To find a crystal among 14 crystals that contain nitrogen whose mean nearest-neighbour distance equals 1.461 Å within 0.030 Å, we calculated the mean nearest-neighbour distance candidate by candidate using PBEsol+D3(BJ) in SIESTA.

The mean atomic mass of each candidate is already known and is listed in the following table.

| candidate | mean atomic mass (u) |
|---|---|
| GaInH6N2F6 (Cm) | 20.8 |
| Al5As4N (R3m) | 44.9 |
| CsLiSnN2 (P-4m2) | 57.3 |
| InH3NF3 (Aem2) | 23.6 |
| MgGeN2 (P3m1) | 31.2 |
| SiGeN2O (Cm) | 28.9 |
| GaH3NF3 (Aem2) | 18.0 |
| AlIn5N6 (P3m1) | 57.1 |
| MgSiN2 (P3m1) | 20.1 |
| InN (wurtzite) | 64.4 |
| Si5SnN8 (Pm) | 26.5 |
| ZnSiN2 (R3m) | 30.4 |
| Al2InN3 (I-4m2) | 35.1 |
| Ga3P2N (P3m1) | 47.5 |

Earlier results for crystals that contain nitrogen link a higher mean atomic mass to a larger mean nearest-neighbour distance in most cases, and this tendency served as a guide in choosing among them.

1. We began with InH3NF3, for which the calculation yields 1.530 Å.
2. This is above the target, so we turned to a crystal with a lower mean atomic mass, namely MgSiN2 (20.1 u), which gives 1.784 Å.
3. Contrary to the rule of thumb, the result for MgSiN2 moved away from the target, indicating that the mean atomic mass is not the sole factor, and the search continued with the remaining candidates. As the value lies above the target, the search continued with GaH3NF3, which has a lower mean atomic mass of 18.0 u and gives 1.470 Å.

The crystal thus meets the target of 1.461 Å within the tolerance and is the one the search was aimed at.